**Finding a target density among crystals of space group Cmmm that contain ruthenium**

Candidates come from a set of 8 crystals of space group Cmmm that contain ruthenium, and PBEsol calculations in Quantum ESPRESSO 7.5 give the density of each in turn until one reaches 7.7 g/cm³, within 0.2 g/cm³. The following table gives the mean atomic mass of the candidates, known before the search.

| candidate | mean atomic mass (u) |
|---|---|
| RhRu | 102 |
| CoRu | 80 |
| Al6NiPt2Ru3 | 76 |
| RuWO4 | 58 |
| Al4NiRhRu2 | 59 |
| LaYRu4Si4 | 74 |
| Al8CoCuRh2Ru4 | 59 |
| IrRu | 147 |

For crystals of space group Cmmm that contain ruthenium, earlier results indicate that the mean atomic mass and the density mostly rise together. The search therefore picks candidates by their mean atomic mass.

1. The first candidate is RhRu, with a density of 12.2 g/cm³.
2. Too high, so we turn to Al4NiRhRu2, whose mean atomic mass of 59 u is lower. It gives 7.6 g/cm³.

This meets the target of 7.7 g/cm³, and the search stops after two runs.